This search looks for the pressure that gives KMgF3 (cubic perovskite) a band gap of 10.336 eV, allowing 0.040 eV. All runs are done in GPAW with HSE06@PBE. All calculations start from structures relaxed earlier with PBEsol. Runs are possible only at the following settings: 0, 3, 6 and 9 GPa.

A first calculation at 6 GPa gives 10.106 eV. The value is too low. With a single run the direction is unknown, so a second run follows at 0 GPa, giving 9.544 eV. A straight line through the two latest results gives about 8.5 GPa. The nearest setting that can be used is 9 GPa. It gives 10.342 eV. This meets the target of 10.336 eV within the tolerance, and the search is complete after three runs.